### Search over biaxial strain in the (0001) plane for a target strain normal to the plane of TaMo3Se8 (P-6m2)

The aim is to find the biaxial strain in the (0001) plane at which TaMo3Se8 (P-6m2) has a strain normal to the plane of -0.607 % to within 0.060 %. Each run is a PBE+D3(BJ) calculation in GPAW. Runs are restricted to -1.6, -0.8, +0.8 and +1.6 %, with no intermediate settings possible.

The first run, at -0.8 %, gives 0.287 %. The search moves to +1.6 %, because the value is too high and a crystal that is stretched in a plane usually gets thinner across it. The result there is -0.571 %. That matches the target of -0.607 % within the tolerance, and the search stops here.